Calculations with RPBE in VASP 6.6.1 are made for one candidate at a time, to find which of 11 crystals that contain aluminium has a band gap of 2.935 eV within 0.200 eV. Each candidate is listed below with its mean atomic mass, known in advance.

| candidate | structure | mean atomic mass (u) |
|---|---|---|
| TiNbAl4Ni2 | Pmm2 | 45.76 |
| AlBN2 | P3m1 | 16.45 |
| AlAs | rock salt | 50.95 |
| AlFeMo | I4mm | 59.59 |
| Al2BP3 | I-4m2 | 26.28 |
| Al2BAs3 | I-4m2 | 48.26 |
| LaYAl2O6 | R32 | 37.78 |
| Al5InAs6 | P31m | 58.27 |
| TiTaAl4Ni2 | Pmm2 | 56.77 |
| Na2AlBC2 | P-6m2 | 17.97 |
| AlGaSbN | P-6m2 | 58.12 |

Earlier results for crystals that contain aluminium indicate that a higher mean atomic mass mostly comes with a smaller band gap, and the candidates are chosen with this in mind.

AlGaSbN is calculated first and yields 0.000 eV.

The value lies below the target. The next candidate, LaYAl2O6, has a lower mean atomic mass (37.78 u) and yields 4.571 eV.

A mean atomic mass of about 45.06 u is estimated for the target by a straight line through the last two points. TiNbAl4Ni2, with 45.76 u, comes nearest and yields 0.000 eV.

No crystal was found. To reach 2.935 eV, a mean atomic mass between 37.78 u and 45.76 u would be required according to the results and the search rule, and no untried candidate has one. The value for LaYAl2O6, 4.571 eV, came closest.